Among 9 films with (11-20) faces that contain iodine, the search looks for an electron affinity of 1.936 eV, within 0.080 eV. Each candidate is calculated in turn with PBEsol in Quantum ESPRESSO 7.5.

Candidates and their mean nearest-neighbour distance, known from earlier calculations:

| candidate | crystal structure | film | mean nearest-neighbour distance (Å) |
|---|---|---|---|
| BaSrPI(11-20) | R3m | 4.6 Å | 2.96 |
| BaSrI2F2(11-20) | R-3m | 8.5 Å | 2.82 |
| KMgNiIO6(11-20) | P312 | 5.2 Å | 1.95 |
| Sr2IN(11-20) | R-3m | 4.0 Å | 2.61 |
| Hg2AsI(11-20) | R3m | 6.8 Å | 2.59 |
| Y3Si2I(11-20) | P-3m1 | 4.1 Å | 2.74 |
| Ca2IN(11-20) | R-3m | 7.5 Å | 2.50 |
| CaHgI2F2(11-20) | R-3m | 5.9 Å | 2.40 |
| Cd2PI(11-20) | R3m | 4.3 Å | 2.54 |

Among films with (11-20) faces that contain iodine, a larger mean nearest-neighbour distance has mostly gone with a smaller electron affinity in earlier results, and the choice follows this.

CaHgI2F2(11-20) is run first and yields 3.974 eV. Above the target. A larger mean nearest-neighbour distance is tried with BaSrI2F2(11-20) (2.82 Å), which gives 2.358 eV. Joining the last two results by a straight line points to a mean nearest-neighbour distance of about 2.93 Å. Among the rest, BaSrPI(11-20), at 2.96 Å, is closest. Its result is 1.881 eV. This is the crystal that was sought, and the search ends.